Calculations at the PBEsol level in Quantum ESPRESSO are used here to find, one by one, which of 9 crystals that contain calcium has an effective hole mass of 0.392 mₑ, within 0.020 mₑ.

Earlier calculations already provide band gap for all candidates, summarised in this table.

| candidate | structure | band gap (eV) |
|---|---|---|
| CaLi4N2 | I4_1/amd | 1.377 |
| BaCa2PbBiSbS | I4mm | 0.320 |
| CaZn2P2 | P-3m1 | 0.723 |
| Ca2SeS | P4/mmm | 1.995 |
| Ca2SbI | R-3m | 1.009 |
| CaLiGaP2 | I-4m2 | 0.436 |
| CaY2Te3Se | Pm | 0.305 |
| CaPbS2 | R-3m | 1.613 |
| CaSiO3 | cubic perovskite | 3.942 |

For crystals that contain calcium, earlier results indicate that effective hole mass is mostly larger where band gap is larger. The search uses this to pick candidates.

Starting with CaY2Te3Se, the calculation gives 0.296 mₑ. Since the result is too low, CaLiGaP2 is chosen next for its larger band gap of 0.436 eV, and it gives 0.382 mₑ. This crystal is the one that was looked for, and the search ends here.